We need the strain along [0001] under uniaxial stress that brings the volume per atom of Fe8Ni3Pt (P-3m1) to 11.63 Å³, within 0.01 Å³. Runs are made with PBEsol in VASP. Runs are possible at -1.5, -0.75, 0, +0.75 and +1.5 % only.

We begin at 0 % and get 11.59 Å³. The value so far is too low. Since stretching a crystal usually gives it more volume, the next setting is +0.75 %. It gives 11.63 Å³. The target was 11.63 Å³. This result is within the tolerance, so the search stops.